# Volume per atom of AlCu (CsCl type) as a function of pressure

Problem: find the pressure at which the volume per atom of AlCu (CsCl type) reaches 12.2 Å³ within 0.1 Å³. The volume per atom is calculated with r2SCAN in VASP. Calculations are available only at the following settings: 0, 2, 4, 6 and 8 GPa.

At 0 GPa the calculation yields 12.9 Å³. It is known that pressure lowers the volume per atom. With the present value too high, the next run uses 4 GPa and gives 12.6 Å³.

The linear estimate based on the last two runs is 9.3 GPa. At 8 GPa, the nearest setting available, the result is 12.2 Å³. The tolerance is met, and no further runs are needed. The search took three runs.